The task is to find, among 11 crystals that contain oxygen, a crystal whose transverse speed of sound is 2.936 km/s, to within 0.040 km/s. Each candidate is calculated in turn with MACE-MPA-0 in MACE.

The following table shows the volume per atom of the candidates, as found in earlier calculations.

```
candidate                  volume per atom (Å³)
HfNbPb2O6 (I4mm)                         14.453
Li6BiSbO8 (P2)                           10.297
KZrTiBiO6 (Cm)                           17.783
Y3Sc2In3O12 (R3)                         13.525
LaYNb2O8 (P2)                            13.437
TiTeO4 (Cmmm)                            12.560
LiSnNO (Pca2_1)                          13.499
BaRuO3 (cubic perovskite)                13.419
Al2O3 (R-3c)                              8.737
NbO2 (rutile)                            12.227
Ba4Hf3NbO12 (Im-3m)                      14.761
```

In earlier results for crystals that contain oxygen, the volume per atom and the transverse speed of sound have mostly moved in opposite directions, so that a larger volume per atom usually means a lower transverse speed of sound. We follow this pattern when choosing the next candidate. First we calculate KZrTiBiO6 and obtain 2.518 km/s. That is too low, so the next candidate should have a smaller volume per atom: HfNbPb2O6, at 14.453 Å³. It gives 1.945 km/s. Here the result for HfNbPb2O6 went the wrong way, against what the rule of thumb suggests. The volume per atom is therefore not all that counts. We continue with the search. As the value falls short of the target, a crystal with a smaller volume per atom is chosen next. This is NbO2, at 12.227 Å³, and the result is 3.584 km/s. A linear estimate from the two most recent results suggests a volume per atom of roughly 13.107 Å³. The closest candidate left is BaRuO3, at 13.419 Å³, which yields 2.932 km/s. This matches the target within the tolerance, so this crystal is the one we were looking for.